For PdBi (NiAs type), where does the mean nearest-neighbour distance hit 2.749 Å, to within 0.002 Å, as we vary the thickness of a film with (10-10) faces? We find out with PBEsol in GPAW. Now, runs can be done at 3.7, 7.4, 11.1 and 14.7 Å, but not at any other setting.

We start at 11.1 Å, which gives 2.786 Å.
That is too high, and from a single run we can't tell which way to move, so the second run goes at 14.7 Å. It gives 2.795 Å.
The last step moved us away from the target, so the next run is at 7.4 Å, on the other side. It gives 2.775 Å.
Right direction, not enough distance, so we push on to 3.7 Å, which gives 2.749 Å.
So 3.7 Å is the setting we were after, with 2.749 Å against a target of 2.749 Å. That took four runs.